**Matching a required maximum zone-centre phonon frequency without LO shift within a set of crystals that contain titanium**

For 12 crystals that contain titanium, the aim is to find one with a maximum zone-centre phonon frequency without LO shift of 364 cm⁻¹ (tolerance 20 cm⁻¹). The maximum zone-centre phonon frequency without LO shift was obtained one candidate at a time, using PBEsol in the unnamed code.

From earlier calculations, mean nearest-neighbour distance is available for every candidate and is given in the table below.

| candidate | structure | mean nearest-neighbour distance (Å) |
|---|---|---|
| Ba2Ti3PbO9 | P4/mmm | 2.13 |
| Ti2SiGe | Cmmm | 2.59 |
| ZrTiGe | R3m | 2.54 |
| Ti2TaSi4Ge2 | C222 | 2.56 |
| TiTaW2 | P2/m | 2.73 |
| TiNbAlMo | F-43m | 2.75 |
| TiCuAg | P3m1 | 2.68 |
| Ti3SeS2 | Cm | 2.45 |
| TiSiC | I-4m2 | 1.94 |
| TiNbN2 | P-3m1 | 2.14 |
| TiNbMo2 | P2/m | 2.70 |
| TiAlNiCu | F-43m | 2.55 |

Since earlier results for crystals that contain titanium show that a lower maximum zone-centre phonon frequency without LO shift is mostly found together with a larger mean nearest-neighbour distance, the candidates were chosen accordingly. Starting with TiTaW2, a value of 271 cm⁻¹ is found. As the result is below the target, Ti2SiGe was chosen next for its smaller mean nearest-neighbour distance (2.59 Å). This gives 364 cm⁻¹. This crystal meets the tolerance and is the one that was looked for.